We searched 11 crystals that contain zinc for a minimum direct gap of 1.060 eV within 0.100 eV, calculating one candidate at a time with WC in FLEUR. Relaxation of the structures was done earlier with r2SCAN. Known values of the mean atomic mass for the candidates:

```
candidate    structure  mean atomic mass (u)
ZnAl2O4         spinel                    26
Zn2SeS            P3m1                    60
MgZnO2           P-3m1                    30
ZnTe          wurtzite                    96
ZnS        zinc blende                    49
MgZn3O4           Cmmm                    36
MgZnO2              Cm                    30
Mg5ZnO6         P4/mmm                    24
MgZnTe2            R3m                    86
MgZn3SeS3         P3m1                    49
ZnO          rock salt                    41
```

The choice is guided by earlier results for crystals that contain zinc: where the mean atomic mass is higher, the minimum direct gap is mostly smaller. We start with ZnS, which gives 1.994 eV. Too high. Next is Zn2SeS, with the higher mean atomic mass of 60 u, giving 1.311 eV. Above the target, hence MgZnTe2 next, whose mean atomic mass of 86 u is higher. Result: 1.228 eV. Since the value is too high, we pick ZnTe with its higher mean atomic mass (96 u) and obtain 1.123 eV. That is within tolerance. This crystal is the one looked for, and the search ends.